Which of 15 crystals of space group I4/mmm that contain fluorine has a density of 2.83 g/cm³, within 0.30 g/cm³? We calculated the density with PBE in VASP 6.6.1, one candidate at a time. The mean atomic mass of each candidate is known and given in the table.

```
candidate  mean atomic mass (u)
Zr2F                       67.1
Y3F2                       60.9
Lu2SiF2                    83.2
Y2HfF                      93.8
BiF2                       82.3
SnF3                       43.9
Ni3F                       48.8
HfF2                       72.2
NaF                        21.0
PbF2                       81.7
WCl2F2                     58.5
Al2SiF2                    24.0
Lu2SiF3                    72.5
BeAg2F4                    43.0
Pb2F                      144.5
```

We guided the choice by a trend seen in earlier results for crystals of space group I4/mmm that contain fluorine. Those with a higher mean atomic mass mostly show a higher density.

BiF2 was calculated first. It gives 8.15 g/cm³.

To lower the result, we chose NaF, whose mean atomic mass is lower (21.0 u). This gives 2.71 g/cm³.

The result is within the tolerance, so the search ends with this crystal after two runs.